For LiCl (rock salt), the biaxial strain in the (110) plane is varied until the band gap equals 6.366 eV within 0.020 eV. All runs use PBE+D2 in Quantum ESPRESSO. A separate PBEsol relaxation preceded these calculations. Calculations are possible at 0, +0.8, +1.6 and +2.4 % and at no other setting.

The search begins at 0 %, which gives 6.564 eV. An extreme setting was used first and produced a result above the target. Only one side of the range is left to search. +1.6 % gave 6.353 eV. The target is reached within the tolerance, and the search is stopped. By interpolation, the exact target of 6.366 eV corresponds to about +1.501 %.